Setting the lattice parameter a of HfTi3Si6Ge2 (P2) by adjustment of pressure

At which pressure does the lattice parameter a of HfTi3Si6Ge2 (P2) come to 4.84 Å, within 0.01 Å? Calculations with PET-OMAD-S, performed in UPET 0.3.1, are used to answer this. Calculations are available only at the following settings: 0, 3, 6 and 12 GPa.

The first run, at 0 GPa, gives 4.88 Å. At this stage the result is too high. It is known that pressure usually shortens the lattice parameters. The search therefore moves to 6 GPa, where the value is 4.80 Å.

Drawing a straight line through the two most recent results gives an estimate of about 3.0 GPa. At 3 GPa, the nearest setting available, the value is 4.84 Å. This is within the tolerance of the target, and the search ends.